We want to find the pressure at which La3Mn3Al2C2 (P-4m2) has a maximum atomic spin moment of 2.996 μB, to within 0.020 μB, using PBEsol in VASP 6.6.1. Only the settings 0, 4, 8 and 12 GPa are available for runs, so the search is limited to these.

At 0 GPa, the first calculation yields 3.263 μB. Since the extreme setting we began with gave a value that was too high, the search could only proceed in one direction. Running 4 GPa next gave 3.140 μB. A straight line through the last two runs reaches the target at about 8.7 GPa. The nearest available setting is 8 GPa, and it gives 3.002 μB. This meets the tolerance, and the search is finished.

The table below lists every run described above, in the order they were carried out.

```
pressure (GPa)  max. spin moment of an atom (μB)
0                                          3.263
4                                          3.140
8                                          3.002
```